## Search over strain along [001] under uniaxial stress for a target density in NaLiCu2Se2 (P4mm)

Task: find the strain along [001] under uniaxial stress at which the density of NaLiCu2Se2 (P4mm) reaches 4.724 g/cm³, within 0.008 g/cm³. Calculations use MACE-MPA-0 in MACE. The search is confined to -3, -1.5, 0 and +1.5 %, since runs are possible at these settings only.

Starting at -1.5 %, the result is 4.779 g/cm³. Status: the value is too high. It is known that stretching a crystal usually lowers its density. Setting +1.5 % lies on the side this indicates, and its result is 4.697 g/cm³. A straight line through the two latest points meets the target near +0.5 %, so 0 % is chosen. Result: 4.739 g/cm³. No available setting meets the target. Settings 0 % and +1.5 % are adjacent and bracket 4.724 g/cm³, yet both miss it by more than the tolerance. Closest result: 0 %, with 4.739 g/cm³. A straight line between the two results crosses the target near +0.5 %.